For Mg2Sn (antifluorite), the pressure giving a maximum zone-centre phonon frequency without LO shift of 227.1 cm⁻¹, within 0.5 cm⁻¹, was sought. The runs used PBEsol in VASP. Runs were available for 0, 0.5, 1 and 1.5 GPa, and only for these.

The run at 0 GPa came first and yielded 216.7 cm⁻¹. With the first run at the end of the range and its value too low, only one direction was left to search. The run at 1 GPa followed and returned 223.9 cm⁻¹.

A linear estimate from the last two runs put the target at about 1.44 GPa. The run was made at 1.5 GPa, the closest setting available, and gave 227.4 cm⁻¹. The result lay within the tolerance of the target, so no further runs were made.